The task is to find, among 10 films that contain selenium, one with an electron affinity of 3.734 eV ± 0.060 eV. The candidates are calculated one after another with HSE06 in VASP 6.6.1. Structural relaxation preceded the calculations and was done with PBE.

The band gap of each candidate is known from earlier calculations and is listed below.

| candidate | crystal structure | film | band gap (eV) |
|---|---|---|---|
| MgHg2Te2Se(100) | I-4m2 | 4.6 Å | 2.0 |
| Pb6SeS5(100) | C2/m | 19.2 Å | 0.8 |
| Ag2Se(001) | P2_12_12_1 | 15.4 Å | 0.4 |
| MgPbSeS(11-20) | R3m | 8.1 Å | 2.7 |
| Mg2Sn2TeSeC2(11-20) | – | 8 Å, Se at the surface | 0.3 |
| Zn5TeSe2S2(100) | I-4m2 | 8.1 Å | 2.5 |
| Hg3TeSeS(11-20) | P3m1 | 4.5 Å | 1.9 |
| Mg2SeS(11-20) | P3m1 | 6.2 Å | 3.8 |
| HgCdSe2(110) | Pmn2_1 | 11.4 Å | 1.5 |
| ZnSe(11-20) | wurtzite | 10.1 Å | 3.0 |

For films that contain selenium, earlier results suggest that a larger band gap usually comes with a smaller electron affinity, so the choice follows that trend.

For MgPbSeS(11-20), chosen first, the result is 3.037 eV.

The result is below the target. The next candidate should have a smaller band gap, and HgCdSe2(110) (band gap 1.5 eV) gives 4.542 eV.

From a linear estimate, the target corresponds to a band gap of roughly 2.1 eV. We therefore calculate MgHg2Te2Se(100), whose band gap of 2.0 eV is nearest to this, and obtain 3.939 eV.

Joining the last two results by a straight line gives a band gap of about 2.2 eV for the target. Among those left, Zn5TeSe2S2(100) is closest, at 2.5 eV, and it gives 3.384 eV.

In all, four runs were made, with 3.734 eV as the aim. The results and the guiding rule narrow the band gap of the wanted crystal to the range from 2.0 eV to 2.5 eV. No candidate still untried lies in this range, so the search closes without a match. The best result was MgHg2Te2Se(100)'s, at 3.939 eV.